Take 9 crystals that contain sodium. We're looking for an elastic constant C11 of 74.2 GPa, to within 5.0 GPa. We compute one candidate at a time, with MACE-MPA-0 in MACE.

The table below shows the mean nearest-neighbour distance for each candidate. We have these from earlier calculations.

\begin{tabular}{lrr}
\hline
candidate & structure & mean nearest-neighbour distance (Å) \\
\hline
NaLiFe2P2 & P4mm & 2.41 \\
Na4Tl2SeC & R-3m & 2.88 \\
NaLi3 & Fm-3m & 3.15 \\
NaReO4 & I4\_1/amd & 1.86 \\
Na2TaNbS6 & R3 & 2.41 \\
Na3CuBr4 & P-43m & 2.64 \\
Na2MgSi2O6 & R-3 & 1.79 \\
Na5AuSb2 & R-3m & 3.01 \\
Na6GeSe & P-6m2 & 2.97 \\
\hline
\end{tabular}

For crystals that contain sodium, a larger mean nearest-neighbour distance mostly goes with a lower elastic constant C11. That is what earlier results show. So it guides our choice.

Start with Na4Tl2SeC. It comes out at 31.0 GPa.

Below target. Next is Na2TaNbS6, whose mean nearest-neighbour distance is smaller, at 2.41 Å. We get 76.8 GPa.

That is within the tolerance of the target. So we have found it, after two runs.